At which share of Sb replaced by Bi the lattice parameter b of TaSbSe4 (single layer) comes to 6.7012 Å, within 0.0070 Å, is settled here by calculations with PET-MAD-S 1.6 in UPET 0.3.1. Within this work, runs are possible at 0, 25, 50, 75 and 100 % and at no other settings.

The first run, at 100 %, gives 6.8480 Å. A value that is too high at an end of the range leaves just one direction to go. So the search moves to 50 %. This run gives 6.7963 Å.

Moving on in the same direction, the next run is at 25 % and gives 6.7470 Å. Linear estimation from the last two runs gives about 2 %. Of the available settings, 0 % lies nearest, and it yields 6.7032 Å. With this value inside the tolerance, the search is complete after four runs.

For reference, every run discussed in this section is collected in the following table in chronological order.

```
share replaced (%)   b (Å)
100                 6.8480
50                  6.7963
25                  6.7470
0                   6.7032
```